For Be4TeO7 (F-43m), the biaxial strain in the (111) plane giving a minimum direct gap of 1.510 eV, within 0.007 eV, was sought. The runs used PBEsol in VASP 6.6.1. Runs were available for -1.5, -1, -0.5 and 0 %, and only for these.

Starting at 0 %, the calculation returned 1.411 eV.

The value from the first run was too low. That run had used an extreme setting, so all remaining settings lay on one side of it, and -1 % came next, giving 1.509 eV.

The search ended here, since the result was within the tolerance.